**Locating a target value of effective hole mass among crystals that contain sulfur**

We sought, among 13 crystals that contain sulfur, a crystal with an effective hole mass of 0.18 mₑ, within 0.02 mₑ. The effective hole mass was calculated for one candidate at a time with vdW-DF-cx in SIESTA 5.4.2. The atomic positions and cell parameters used were those obtained from a previous PBE+D3(BJ) relaxation.

The table below gives the minimum direct gap of each candidate, taken from earlier calculations.

| candidate | structure | minimum direct gap (eV) |
|---|---|---|
| Hf3Se2S4 | Cm | 0.92 |
| Al8Te3Se3S2 | P3m1 | 1.25 |
| W3MoSe5S3 | P3m1 | 1.12 |
| WMoSe2S2 | Pm | 1.40 |
| ZrHfSnS6 | P3m1 | 1.44 |
| GaInS2 | P-6m2 | 1.02 |
| WMo3S8 | Imm2 | 1.55 |
| Ga3SeS2 | C2/m | 1.26 |
| AlInS3 | Cm | 1.85 |
| In2SeS | Cm | 0.51 |
| ZrHfS4 | P2/m | 0.83 |
| Ti2Sn3S10 | C2/m | 0.66 |
| W2MoSe3S3 | Cm | 1.49 |

Among crystals that contain sulfur, a larger minimum direct gap has in earlier results mostly gone with a larger effective hole mass. The selection of candidates was guided accordingly. For W3MoSe5S3, taken first, the result is 1.02 mₑ. As the result exceeds the target, we turned to In2SeS, whose minimum direct gap is smaller (0.51 eV). The calculated value is 0.18 mₑ. This crystal is therefore the one sought, and the search ends here.